Using SCAN in VASP, I searched for the biaxial strain in the (100) plane that brings the band gap of GeO2 (rutile) to 2.57 eV, within 0.04 eV. I took the crystal structures as relaxed with PBEsol and did not relax them again. The settings are limited to -3.6, -2.4, -1.2 and 0 %, so any run has to use one of them.

At 0 %, the first run gave 2.05 eV. My first run used a setting at one end of the available range, and its value was already too low. That left only the settings on one side, so I ran −2.4 % next, which gave 2.59 eV. Since this lies within the tolerance, no further runs were needed. The search took two runs in total. By interpolating between the runs, I place the exact target of 2.57 eV at about −2.31 %.